Our aim is a crystal with a minimum direct gap of 0.86 eV, within 0.09 eV, among 10 crystals of space group Pm. We calculate candidates one after the other with LDA in VASP. All structures have already been relaxed with PBEsol, and we use them as they are.

Below, we list the mean atomic mass of each candidate, available before the search.

| candidate | mean atomic mass (u) |
|---|---|
| AlGa3As3P | 61.5 |
| Ge3Sn3N8 | 49.0 |
| AlGa3SbAs3 | 72.8 |
| HfSi2Ge3N8 | 40.3 |
| ZrSi2Ge3N8 | 34.1 |
| Mg2Cd3Hg3O8 | 69.7 |
| TiSi2Ge3N8 | 31.0 |
| Mg2Sn2SeS3 | 57.6 |
| SiGe5N8 | 35.9 |
| Si2Ge3SnN8 | 36.1 |

The search relies on earlier results for crystals of space group Pm, in which a higher mean atomic mass mostly comes with a smaller minimum direct gap. We start with AlGa3SbAs3, which gives 0.21 eV. We are below the target and move to a lower mean atomic mass: AlGa3As3P, at 61.5 u, yields 0.91 eV. This crystal is the one the search looks for, so it ends here.